This brief looks for the pressure at which BP (zinc blende) has a minimum direct gap of 3.58 eV, to within 0.01 eV. The calculations use PBEsol and are run with the unnamed code. For reference, the available settings are -2, -1, 0, 0.9, 2.1, 4.5, 9, 15, 22.5 and 30 GPa, and no others.

A first run is made at 0 GPa. The result is 3.38 eV. This is too low. One run does not show which way to go, so a second run is made at 0.9 GPa. It gives 3.39 eV.

A linear estimate from the last two runs puts the target near 18.00 GPa. The closest setting that can be used is 15 GPa, and it gives 3.51 eV. The last two points define a straight line that meets the target at about 23.23 GPa. At 22.5 GPa, the closest available setting, the value is 3.58 eV. The value is now close enough to 3.58 eV, and the search ends after four runs.